Goal: find the biaxial strain in the (100) plane at which TiNbSi2Ge2 (C2) has a mean nearest-neighbour distance of 2.617 Å, give or take 0.002 Å. Method: PBE in GPAW 26.7.0. The settings we could run are -1.6, -0.8, 0, +0.8 and +1.6 %. Nothing in between was computed.

Run 1 at 0 % comes out at 2.600 Å. The value so far is too low. Since stretching a crystal usually moves its atoms apart, the next run goes to +1.6 %, which gives 2.617 Å. Good enough. The search ends here, after two runs in total.